This section looks for a crystal among 13 crystals that contain manganese whose Debye temperature is 592 K, give or take 10 K. Candidates are calculated one by one with PET-OMat-S in UPET 0.3.1. For reference, the following table lists the volume per atom of each candidate, taken from earlier calculations.

```
candidate    structure  volume per atom (Å³)
MnFeCo2Ni2        P4mm                 11.06
Mn3Fe2          I4/mmm                 11.11
MnRhSb6           C2/m                 25.79
Sr2MnTeO6         C2/m                 13.53
MnSb4             C2/m                 26.88
Mn4GaCo2Si       P-4m2                 11.51
Mn3CuAg2          P3m1                 14.71
MnFePdPt          Pmm2                 14.42
Mn7FeNi8          Fmmm                 12.27
MnFe3             Pmm2                 10.20
Mn3Ga2Fe3         C2/m                 12.20
Nb2MnGe           Ama2                 15.50
MnCo3       Cu3Au type                 10.33
```

The choice is guided by earlier results for crystals that contain manganese: those whose volume per atom is larger mostly have a Debye temperature that is lower. The first candidate is MnFePdPt, with a Debye temperature of 333 K. That is too low, so we turn to a crystal with a smaller volume per atom: MnFe3, whose volume per atom is 10.20 Å³. It gives 594 K. That settles it: this is the crystal the search set out to find.